At which strain along [0001] under uniaxial stress does the mean nearest-neighbour distance of Ti4CrAlN2 (P-6m2) reach 2.2505 Å, within 0.0005 Å? Calculations with MACE-MPA-0 in MACE 0.3.16 answer this. Only a discrete set of settings can be examined here, namely -0.5, 0, +0.5 and +1 %.

Starting at 0 %, we find 2.2538 Å. The value so far is too high. Since stretching a crystal usually moves its atoms apart, the next setting lies on the side that corrects this, and it is -0.5 %. It gives 2.2507 Å. That is within the tolerance, and the search stops here.